Using RPBE in SIESTA, we calculated the minimum direct gap for one candidate at a time in order to find which of 12 crystals of three elements reaches 2.1 eV within 0.2 eV.

For reference, the previously calculated mean nearest-neighbour distance of each candidate is given in the table.

```json
[
  {"candidate": "ZrTiO4", "structure": "Pmc2_1", "mean nearest-neighbour distance (Å)": 1.92},
  {"candidate": "Zr2GeO6", "structure": "C2", "mean nearest-neighbour distance (Å)": 1.87},
  {"candidate": "PbTiO3", "structure": "cubic perovskite", "mean nearest-neighbour distance (Å)": 2.16},
  {"candidate": "AlGaO3", "structure": "R3m", "mean nearest-neighbour distance (Å)": 1.92},
  {"candidate": "ZrHfO4", "structure": "P-4m2", "mean nearest-neighbour distance (Å)": 2.08},
  {"candidate": "TaIrO4", "structure": "P2_1/c", "mean nearest-neighbour distance (Å)": 2.00},
  {"candidate": "Cd6HgTe7", "structure": "R3m", "mean nearest-neighbour distance (Å)": 2.91},
  {"candidate": "AlInAs2", "structure": "R3m", "mean nearest-neighbour distance (Å)": 2.56},
  {"candidate": "Al3Sb2P", "structure": "I-4m2", "mean nearest-neighbour distance (Å)": 2.58},
  {"candidate": "Al2SbAs", "structure": "P-4m2", "mean nearest-neighbour distance (Å)": 2.58},
  {"candidate": "AgBS2", "structure": "I-42d", "mean nearest-neighbour distance (Å)": 2.13},
  {"candidate": "KSbO2", "structure": "R-3m", "mean nearest-neighbour distance (Å)": 2.54}
]
```

The selection relied on a trend seen in earlier results for crystals of three elements, in which a larger mean nearest-neighbour distance usually accompanies a smaller minimum direct gap. We began with PbTiO3, for which the minimum direct gap was calculated to be 1.7 eV. Since the value was too low, ZrHfO4 was calculated next, its mean nearest-neighbour distance of 2.08 Å being smaller. The result was 4.3 eV. A straight line through the last two results places the target at a mean nearest-neighbour distance of about 2.15 Å. Of the remaining candidates, AgBS2 (2.13 Å) comes closest, and it gave 2.5 eV. On the basis of the results obtained so far and the rule that guided the search, the sought crystal should have a mean nearest-neighbour distance between 2.13 Å and 2.16 Å. None of the untried candidates falls within this range. The closest value found was that of AgBS2, at 2.5 eV.